Biaxial strain in the (0001) plane as a control on the mean nearest-neighbour distance of LaAl2BiO6 (R32)

At which biaxial strain in the (0001) plane does the mean nearest-neighbour distance of LaAl2BiO6 (R32) come to 2.005 Å, within 0.002 Å? We answer this with r2SCAN calculations in VASP. Runs are available at -1, 0, +1 and +2 % and at no other setting.

The search begins at 0 %, which gives 2.012 Å. The value so far is too high. Since stretching a crystal usually moves its atoms apart, the search moves to −1 %, which gives 2.001 Å. Settings −1 % and 0 % are neighbours, and their results enclose the target of 2.005 Å. Neither result lies within the tolerance, so the search stops without a match. The nearest result belongs to −1 % (2.001 Å), and a straight line between the two reaches 2.005 Å at roughly −0.6 %.